## Effective electron mass among crystals of two elements

Among 10 crystals of two elements, find one with an effective electron mass of 0.56 mₑ to within 0.01 mₑ. Each candidate needs its own PBEsol calculation in ABINIT. Earlier calculations give the minimum direct gap of each candidate. They are listed below.

```
candidate,structure,minimum direct gap (eV)
AlN,rock salt,5.652
BeS,zinc blende,5.529
GeO2,Ima2,3.796
ZnTe,zinc blende,1.251
Na2S,antifluorite,2.421
CsBr,rock salt,4.296
Li2Se,antifluorite,3.345
SiS2,I-42d,3.022
AlF3,ReO3 type,8.511
Li3Sb,P6_3/mmc,1.826
```

In crystals of two elements, minimum direct gap and effective electron mass mostly move together. Those with a larger minimum direct gap tend to have a larger effective electron mass. We choose with this in mind.

The first candidate is Na2S. Its effective electron mass comes out at 0.28 mₑ.

The result is below the target. We move to AlN, with a larger minimum direct gap of 5.652 eV. Its result is 0.39 mₑ.

This is below the target. Next comes AlF3, whose minimum direct gap is larger: 8.511 eV. It gives 0.56 mₑ.

The search ends here. This crystal is the one.